Selection by maximum zone-centre phonon frequency without LO shift among crystals of space group P3m1

Target for this search: a maximum zone-centre phonon frequency without LO shift of 337.3 cm⁻¹, within 7.0 cm⁻¹, among 13 crystals of space group P3m1. The candidates are calculated one by one with PBE+D3(BJ) in VASP 6.6.1.

The candidates and their bulk modulus, as obtained in earlier calculations, are as follows.

| candidate | bulk modulus (GPa) |
|---|---|
| TaWSe3S | 57.1 |
| ZrPI | 32.5 |
| Hf4SeS7 | 39.3 |
| TiAsCl | 35.3 |
| As2Te2ICl | 28.7 |
| LaGaTe3 | 31.9 |
| TiPBr | 36.5 |
| Sb2Te2ICl | 24.1 |
| Sn2SeS3 | 35.4 |
| Hf2Se3S | 37.8 |
| ZrHfSe3S | 37.3 |
| HfSn3Se6S2 | 35.0 |
| GaIn3Te4 | 24.3 |

Previous results for crystals of space group P3m1 point to a common tendency, namely that a higher bulk modulus mostly accompanies a higher maximum zone-centre phonon frequency without LO shift. This informs the choice.

Starting with LaGaTe3, the result was 218.8 cm⁻¹. The value lies below the target. The next calculation was for Hf4SeS7, which has a higher bulk modulus (39.3 GPa), and the result was 330.3 cm⁻¹. The result matches the target of 337.3 cm⁻¹, so this is the crystal that was looked for. The search took two runs.